Among strontium-doped crystals that contain oxygen: finding a crystal with a given change in volume per atom

The task was to find a crystal with a change in volume per atom of -4.0 %, within 0.1 %, among 11 strontium-doped crystals that contain oxygen. Calculations used PET-OMat-S in UPET 0.3.1, one crystal after another. The table shows the distance to the site's neighbours of the candidates, as found in earlier calculations.

| candidate | crystal structure | defect | mean distance to neighbours (Å) |
|---|---|---|---|
| CaO2 | C2/c | Sr-doped, cell of 54 atoms | 2.53 |
| LaYO3 | R32 | Sr-doped, cell of 30 atoms | 2.56 |
| LaY2AlO6 | R3 | Sr-doped, cell of 30 atoms | 2.51 |
| Ba2H3NO6 | P-62m | Sr-doped, cell of 24 atoms | 2.85 |
| LaYAl2O6 | R32 | Sr-doped, cell of 40 atoms | 2.46 |
| La2AlGaO6 | R-3 | Sr-doped, cell of 30 atoms | 2.53 |
| BaCaTi2O6 | Amm2 | Sr-doped, cell of 40 atoms | 2.83 |
| CaHf2PbO6 | Imm2 | Sr-doped, cell of 40 atoms | 2.58 |
| Ba2LaCu3O6 | P4/mmm | Sr-doped, cell of 24 atoms | 2.80 |
| BaO | rock salt | Sr-doped, cell of 32 atoms | 2.71 |
| LaNbO4 | I4_1/a | Sr-doped, cell of 24 atoms | 2.58 |

We relied on a trend seen in strontium-doped crystals that contain oxygen. Where the distance to the site's neighbours was larger, the change in volume per atom was mostly smaller. The next candidate was picked on that basis.

1. The first candidate was Sr-doped CaO2. Its change in volume per atom came out as 1.1 %.
2. The result was above the target. We chose Sr-doped Ba2H3NO6, whose distance to the site's neighbours was larger at 2.85 Å. It gave -4.0 %.

This was the crystal we were looking for. The search stopped.